# Which of the crystals of space group Pm-3m that contain caesium reaches the wanted volume per atom?

Among 14 crystals of space group Pm-3m that contain caesium, we look for a volume per atom of 127.4 Å³ within 3.0 Å³, running PBE calculations in the unnamed plane-wave code for one candidate at a time.

For every candidate, the mean atomic mass is known in advance. The table lists it.

```
candidate	mean atomic mass (u)
Cs4Sn	130
Cs3KSb	112
Cs3LiCd	104
Cs3Cl2	94
Cs4I	132
Cs3C2	85
Cs3C5	57
Cs3SI	112
CsV3Ag	79
Cs	133
Cs4Br	122
Cs2Ge3	97
CsRh3H4	56
Cs3AuS	126
```

Among crystals of space group Pm-3m that contain caesium, a higher mean atomic mass mostly goes with a larger volume per atom, according to earlier results. The search uses this to pick candidates.

For Cs2Ge3, the first candidate, we get 44.1 Å³. The last value lies below the target, so the next candidate needs a higher mean atomic mass. We choose Cs (133 u), which gives 125.9 Å³. With this result the crystal matches 127.4 Å³, and the search stops after two runs.